Among 12 crystals of space group P-3m1, we look for one whose maximum zone-centre phonon frequency without LO shift equals 152 cm⁻¹ within 20 cm⁻¹. CP2K 2026.2 calculates the maximum zone-centre phonon frequency without LO shift at the LDA level for one candidate at a time. Earlier calculations give the mean nearest-neighbour distance of each candidate, as listed below.

```
candidate,mean nearest-neighbour distance (Å)
GeSb4Se4,2.808
Y2Ge2Te5,2.941
YSc2N3,2.266
In2SeS,2.566
Al2SeS,2.363
In2Ge2Te5,2.864
Bi2SbTe2S,3.028
GeSnTe4,2.953
Ga2InBiO6,2.001
Al2Cu,2.514
Si3H,1.912
AgSn,2.894
```

Earlier results for crystals of space group P-3m1 show that a larger mean nearest-neighbour distance mostly goes with a lower maximum zone-centre phonon frequency without LO shift. This guides the choice of the next candidate.

The first candidate is Al2Cu, with a maximum zone-centre phonon frequency without LO shift of 350 cm⁻¹. That is too high, so the next candidate has a larger mean nearest-neighbour distance: In2SeS, at 2.566 Å. It gives 283 cm⁻¹. Too high. The next choice is GeSb4Se4, with a larger mean nearest-neighbour distance of 2.808 Å, and it returns 201 cm⁻¹. A linear estimate places the target at about 2.953 Å in mean nearest-neighbour distance, so we run GeSnTe4, whose mean nearest-neighbour distance of 2.953 Å is nearest. The result is 156 cm⁻¹. This crystal meets the target of 152 cm⁻¹, so the search ends after four runs.